Which biaxial strain in the (0001) plane brings the effective hole mass of SnS2 (CdI2 type) to 0.404 mₑ within 0.010 mₑ? Runs with PBE+D3(BJ) in PySCF 2.15.1 answer this. The available settings are -0.75, 0, +0.75 and +1.5 %. No other settings can be run.

At 0 %, the first run gives 0.624 mₑ. This is too high. One run does not show which way to go, so we try -0.75 %. It gives 0.717 mₑ. The linear estimate is about +1.77 %. We use +1.5 %, the nearest setting, and obtain 0.406 mₑ. The result meets the tolerance. We stop here.